Finding the biaxial strain in the (001) plane that sets the mean nearest-neighbour distance of Al8CoNi7 (Pmmm)

This search looks for the biaxial strain in the (001) plane at which the mean nearest-neighbour distance of Al8CoNi7 (Pmmm) comes to 2.4430 Å, within 0.0005 Å. Each run uses EAM in LAMMPS. Only the values -1, -0.5, 0, +0.5 and +1 % can be sampled in the calculations.

The search begins at +0.5 %, which gives 2.4504 Å. The last value was too high. It is known that stretching a crystal usually moves its atoms apart. This points to 0 % as the next setting. The run gave 2.4476 Å. A linear estimate from the last two runs puts the target near -0.82 %. The closest setting is -1 %. It gives 2.4430 Å. This value is close enough to the target. The search is complete after three runs.